For NbMo3Se8 (Pmm2), the task is to find the biaxial strain in the (001) plane at which the mean nearest-neighbour distance equals 2.530 Å to within 0.001 Å. The runs below are PBE+D3(BJ) calculations done in VASP 6.6.1. The set of allowed settings is limited to -2.25, -1.5, -0.75 and 0 %.

We start at 0 %. This gives 2.538 Å. We know that stretching a crystal usually moves its atoms apart. With the current value too high, this points to -0.75 % as the next setting, which gives 2.534 Å. Following a straight line through the last two points, the target should lie near -1.50 %. So the next run is at -1.5 %, the closest setting, and gives 2.530 Å. This meets the tolerance, and the search finishes.